We seek the share of P replaced by As at which AlP (R-3m) attains a volume per atom of 21.5 Å³, within 0.1 Å³, using PBE calculations in VASP. Calculations are, however, available only at 0, 25, 50, 75 and 100 %, so the answer must be drawn from these settings alone.

Starting at 75 %, one obtains 23.7 Å³.

The value exceeds the target. Since one run alone does not reveal the direction of change, a further calculation is performed at 25 %, yielding 22.2 Å³.

A straight line through the last two runs reaches the target at about 2 %. The nearest available setting is 0 %, which gives 21.5 Å³.

This falls within the tolerance, and the search concludes after three runs.